We now ask at which strain along [010] under uniaxial stress the mean nearest-neighbour distance of Si4GeC3 (Cm) reaches 1.965 Å, to within 0.001 Å, and we answer this with calculations using PBE in VASP 6.6.1. The calculations, however, can be carried out only at -1.5, -0.75, 0, +0.75 and +1.5 %, so any answer has to come from among these settings.

The search opens with a run at 0 %, which gives 1.968 Å. We know that stretching a crystal usually moves its atoms apart. With the current value too high, this points us toward −0.75 %, and the run there gives 1.964 Å. This meets the target of 1.965 Å within the tolerance, which brings the search to an end. Between the runs, interpolation puts the point of exactly 1.965 Å near −0.562 %.